From a set of 14 crystals that contain boron, a crystal with a maximum zone-centre phonon frequency without LO shift of 682.74 cm⁻¹ (tolerance 30.00 cm⁻¹) is sought. The calculations are carried out with PET-OMat-S in UPET 0.3.1, for one candidate at a time. The values of the mean atomic mass, known beforehand for all candidates, are given in the table below.

```
candidate,mean atomic mass (u)
AgPt3B (P6/mmm),140.8
Pt5B4 (P6_3/mmc),113.2
CaZrNi6B (P4mm),54.9
Ga2BSbAs2 (P3m1),70.3
Sc2B2SbP3 (Fmm2),40.8
Y2GaBN4 (P3m1),39.3
AlB2Sb2As (P3m1),61.2
GdCoAgB2 (I-4m2),69.1
In2BN3 (P3m1),47.1
Mg3FeB8 (Cmmm),17.9
KBS2 (R3m),28.5
CaCrB2O6 (R-3),21.0
CoCuBC (Amm2),36.3
Ta3VB4 (Pm),79.6
```

In earlier results for crystals that contain boron, those with a higher mean atomic mass have, for the most part, a lower maximum zone-centre phonon frequency without LO shift. The selection of candidates takes this into account. The initial calculation, for Mg3FeB8, returns 875.52 cm⁻¹. Too high, so Sc2B2SbP3 is tried next, with a higher mean atomic mass of 40.8 u. Its result is 687.65 cm⁻¹. This lies within the tolerance around the target of 682.74 cm⁻¹, so this crystal is the one sought. The search required two runs.